**Finding the right strain along [100] under uniaxial stress for the density of ReW2MoS8 (Imm2)**

At what strain along [100] under uniaxial stress does the density of ReW2MoS8 (Imm2) reach 7.286 g/cm³, within 0.010 g/cm³? Calculations with PBE+D3(BJ) in VASP 6.6.1 answer the question. Runs were possible at a fixed set of values, namely -3.6, -2.4, -1.2 and 0 %.

We start at -2.4 %. The result is 7.360 g/cm³.

The result is too high. Basic physics says that stretching a crystal usually lowers its density. This makes 0 % the sensible next setting. It returns 7.258 g/cm³.

By a linear estimate, the target lies near -0.7 %. The next run uses the closest setting, -1.2 %. It returns 7.307 g/cm³.

The target of 7.286 g/cm³ sits between two neighbouring settings, -1.2 % and 0 %. Both results stay outside the tolerance. So the search ends without a hit. The closest result belongs to -1.2 %: 7.307 g/cm³. A straight line between the two points meets the target at about -0.7 %.